Searching among crystals of space group P4/mmm that contain copper for a crystal with a given minimum optical phonon frequency

Question: which of these 8 crystals of space group P4/mmm that contain copper reaches a minimum optical phonon frequency of 65.96 cm⁻¹, within 4.00 cm⁻¹? I answer it by calculating candidates one by one with r2SCAN in VASP 6.6.1. I start from the mean nearest-neighbour distances found in earlier calculations, listed here for each candidate.

| candidate | mean nearest-neighbour distance (Å) |
|---|---|
| Al2CoCu | 2.477 |
| CuRu | 2.534 |
| NbAlCu2 | 2.576 |
| Ga2Cu | 2.513 |
| AlCu2W | 2.550 |
| La2CuAg | 3.191 |
| La2CuAu | 3.195 |
| InCuPt2 | 2.768 |

Earlier results for crystals of space group P4/mmm that contain copper show that those with a larger mean nearest-neighbour distance mostly have a lower minimum optical phonon frequency. I use this to choose the next candidate. For La2CuAu, my first candidate, I obtain 60.41 cm⁻¹. The value is too low, so the next candidate is La2CuAg, with a smaller mean nearest-neighbour distance of 3.191 Å. It yields 62.63 cm⁻¹. That matches the target of 65.96 cm⁻¹ within the tolerance, so I stop here.